### Tuning the mean nearest-neighbour distance of CaZrI2O2 (P4mm) by pressure

The question is which pressure gives CaZrI2O2 (P4mm) a mean nearest-neighbour distance of 2.474 Å, within 0.001 Å. Runs at several settings with LDA in CP2K answer it. For reference, the available settings are 0, 0.5, 1 and 2 GPa, and no others.

At 0 GPa, the first calculation yields 2.490 Å. The value so far is too high. Since pressure usually brings the atoms closer together, the next run moves to 1 GPa, which gives 2.482 Å. A linear estimate from the last two runs puts the target near 2.00 GPa. The closest setting that can be used is 2 GPa, and it gives 2.474 Å. That is close enough to the target of 2.474 Å, and the search stops here.